**The effective electron mass of crystals that contain magnesium and the search for a wanted value**

This section searches 10 crystals that contain magnesium for one with an effective electron mass of 0.38 mₑ, to within 0.03 mₑ. Candidates are calculated one at a time with r2SCAN in VASP. Earlier calculations give the band gap for each candidate, as shown in the following table.

| candidate | band gap (eV) |
|---|---|
| Mg2Ge2SbAs2P (C2) | 1.08 |
| MgZnCd2O4 (Amm2) | 0.96 |
| LaMgAlO4 (Aem2) | 3.17 |
| MgZnCd2O4 (Pm) | 0.94 |
| MgSiO3 (R-3) | 7.11 |
| LaMgNO (P4/mmm) | 0.64 |
| Mg5CdO6 (Cm) | 2.68 |
| Mg3ZnBe2Cd2S8 (P2) | 3.20 |
| MgCdMo2O8 (P2) | 2.76 |
| Mg2Sc3AlO8 (R-3m) | 4.78 |

Among crystals that contain magnesium, earlier results show that those with a larger band gap mostly also have a larger effective electron mass. This trend guided the choice of candidates. The first calculation is made for MgZnCd2O4 (Amm2) and gives 0.20 mₑ. With the result too low, Mg5CdO6 is chosen next for its larger band gap of 2.68 eV. It gives 0.36 mₑ. This crystal therefore meets the target of 0.38 mₑ, and no further candidates need to be examined.